# Search over biaxial strain in the (001) plane for a wanted in-plane stress of LiHO (P4/nmm)

At which biaxial strain in the (001) plane would the in-plane stress of LiHO (P4/nmm) come to 1.54 GPa, within 0.20 GPa? This was determined by r2SCAN+D4 calculations in VASP. Calculations could be carried out only at -2, -1, +1 and +2 %.

A first calculation was made at +1 %. The result was 0.78 GPa.

At this point the result was too low. It is known that more stretching needs more tensile stress. The search therefore moved to +2 %, which gave 1.51 GPa. With the result within the tolerance around the target of 1.54 GPa, the search was complete after two runs.